We search 9 crystals that contain aluminium for a density of 4.55 g/cm³, allowing a deviation of 0.07 g/cm³. The calculations, one candidate at a time, use PET-OMAD-S in UPET 0.3.1.

We can use the mean atomic mass, which is already known for all candidates, and which the table below lists.

```
candidate,structure,mean atomic mass (u)
AlBSbP,R3m,47.6
Al3Sn,C2/m,49.9
AlInS3,Cm,47.6
Al5InN6,P4/mmm,27.8
AlGaPN,Pmm2,35.4
AlIn6Sb7,I-4m2,112.0
Al3AsN2,P3m1,30.6
Sr2AlCdHg4,R-3m,139.6
AlInAs2,R3m,72.9
```

The choice of candidates is guided by earlier results for crystals that contain aluminium, in which a higher mean atomic mass mostly comes with a higher density.

1. The first candidate is Al3AsN2, and the calculation gives 3.70 g/cm³.
2. That falls short of the target, so we move to Al3Sn, which has a higher mean atomic mass of 49.9 u. The calculation gives 4.31 g/cm³.
3. Because the value is below the target, we look for a higher mean atomic mass and take AlInAs2 (72.9 u). Its result is 4.75 g/cm³.

At this point the search comes to an end without finding the crystal it was meant to find. What we have learned so far, together with the guiding rule, narrows the expected mean atomic mass to the range from 49.9 u to 72.9 u, but no candidate left untried has a value in that range. Of all the crystals computed, AlInAs2 came closest, with 4.75 g/cm³.